Which pressure brings the lattice parameter c of HfTi7Si7Ge (Pm) to 10.100 Å, give or take 0.006 Å? Runs with PET-OMat-S in UPET settle it. The available runs cover 0, 1.5, 3 and 4.5 GPa and nothing in between.

At 3 GPa, the first calculation yields 10.052 Å. It is known that pressure usually shortens the lattice parameters. With the current value too low, the search moves to 0 GPa and obtains 10.113 Å. Between 0 GPa and 3 GPa the value should pass the target, so 1.5 GPa is the next choice. The result is 10.082 Å. The result for 0 GPa and the result for 1.5 GPa lie on either side of 10.100 Å, and these two settings are neighbours, so nothing in between is available. Neither value is within the tolerance. The closest is 10.113 Å, obtained with 0 GPa, and a straight line between the two results reaches the target at about 0.6 GPa.

Here are all the runs from this search, in the order they were carried out.

| pressure (GPa) | c (Å) |
|---|---|
| 3 | 10.052 |
| 0 | 10.113 |
| 1.5 | 10.082 |